### A volume per atom to order: picking from crystals that contain silicon

To find which of 17 crystals that contain silicon reaches a volume per atom of 40.47 Å³, to within 0.40 Å³, the candidates go through PBE calculations in VASP 6.6.1 one at a time. What is known in advance is the mean atomic mass of each candidate, given in the following table.

| candidate | mean atomic mass (u) |
|---|---|
| SiGe (R-3m) | 50.4 |
| CaMg3Si4O12 (C2) | 20.9 |
| Al2SiF2 (P-3m1) | 24.0 |
| TiWSi3 (cubic perovskite) | 63.2 |
| Si2C (P2_1) | 22.7 |
| CrMo3Si8 (P4/mmm) | 47.0 |
| CoSi3 (Fm-3m) | 35.8 |
| SiGe (P6_3/mmc) | 50.4 |
| Si5N3 (P-43m) | 22.8 |
| CuSi (WC type) | 45.8 |
| Al3Si2F (I4/mmm) | 26.0 |
| Ti5Si (R32) | 44.6 |
| HfSi4 (I4/mmm) | 58.2 |
| CoNi3Si8 (P4/mmm) | 38.3 |
| SiC4 (P-3m1) | 15.2 |
| Tl4Si (R-3m) | 169.1 |
| Al2Si3N (R-3m) | 25.4 |

Among crystals that contain silicon, a higher mean atomic mass has mostly gone with a larger volume per atom in earlier results, and the search uses this to pick candidates.

1. The first candidate is Al3Si2F, with a volume per atom of 19.65 Å³.
2. That is too low, so the next candidate should have a higher mean atomic mass: Tl4Si, at 169.1 u. It gives 40.48 Å³.

That is close enough to the target to end the search, after two runs, with this crystal.